## Which of the crystals that contain zirconium comes closest to the wanted formation energy

This page tracks a search through 10 crystals that contain zirconium for a formation energy of -2.5150 eV/atom within 0.1000 eV/atom, with each candidate calculated separately in VASP at the PBEsol level.

We start from the volume per atom of each candidate, which earlier calculations provide, as shown in the following table.

<table>
<tr><th>candidate</th><th>volume per atom (Å³)</th></tr>
<tr><td>Zr2Mo3N5 (P-6m2)</td><td>10.71</td></tr>
<tr><td>ZrTiMn2O6 (R3)</td><td>11.26</td></tr>
<tr><td>Mg2ZrTiO6 (Fm-3m)</td><td>12.20</td></tr>
<tr><td>Zr2Zn (I4/mmm)</td><td>19.71</td></tr>
<tr><td>ZrSi5Ge3C3 (Pm)</td><td>15.27</td></tr>
<tr><td>Zr2HfTaMo2 (Imm2)</td><td>18.99</td></tr>
<tr><td>ZrVW2Si4 (Pm)</td><td>14.48</td></tr>
<tr><td>ZrHfSn2O8 (I-4)</td><td>11.28</td></tr>
<tr><td>ZrSiO4 (Cmmm)</td><td>10.30</td></tr>
<tr><td>Zr4HF3 (I-42m)</td><td>15.03</td></tr>
</table>

Since earlier results for crystals that contain zirconium show that those with a larger volume per atom mostly have a higher formation energy, we let the volume per atom guide which candidate comes next.

The search begins with Zr2HfTaMo2, at 0.1453 eV/atom.

The target lies below this value. The next crystal should have a smaller volume per atom, and ZrHfSn2O8, at 11.28 Å³, is chosen. Its result is -2.6298 eV/atom.

Below target. The next choice is Mg2ZrTiO6, with a larger volume per atom of 12.20 Å³. Its result is -2.6047 eV/atom.

This is the crystal we were looking for, so the search ends here, after three runs.